This search aims to identify, among 12 crystals of space group R-3c, one whose band gap equals 3.019 eV within 0.100 eV. The band gap of each candidate is computed individually with PBE in GPAW. All calculations used structures that had previously been relaxed with r2SCAN. The table below gives the known mean atomic mass of every candidate.

| candidate | mean atomic mass (u) |
|---|---|
| CdSe3C | 72 |
| AgPO3 | 37 |
| LiNbSe3 | 67 |
| AgNO3 | 34 |
| NbCuO3 | 41 |
| AgSbO3 | 56 |
| NaNO3 | 17 |
| CaCO3 | 20 |
| ZnCS3 | 35 |
| LiBiSe3 | 91 |
| TaAgO3 | 67 |
| CdCO3 | 34 |

Earlier results show a trend for crystals of space group R-3c: those with a higher mean atomic mass mostly have a smaller band gap. Candidates are chosen with this in mind. The first crystal taken up is TaAgO3, and its band gap is found to be 1.733 eV. Because the result lies below the target, the choice falls on a crystal with a lower mean atomic mass, namely AgSbO3 (56 u). The calculated value is 0.000 eV. The result for AgSbO3 departs from the expected trend and lies further from the target. This indicates that the mean atomic mass alone does not govern the outcome. The search proceeds nonetheless. As the value is too low, a candidate with a lower mean atomic mass is selected, namely NaNO3, with 17 u. Its result is 3.086 eV. The crystal thus meets the target of 3.019 eV, and the search concludes.